We searched for the biaxial strain in the (0001) plane that brings the mean nearest-neighbour distance of SiGe2Sn (P3m1) to 2.504 Å within 0.001 Å, using PET-OMAD-S in UPET. We can run at 0, +1, +2 and +3 % and at no other setting.

The run at 0 % comes first and gives 2.494 Å.

The current value is too low. Stretching a crystal usually moves its atoms apart, so +1 % is the next choice, and it gives 2.504 Å. That matches 2.504 Å within tolerance, so the search stops here, after two runs.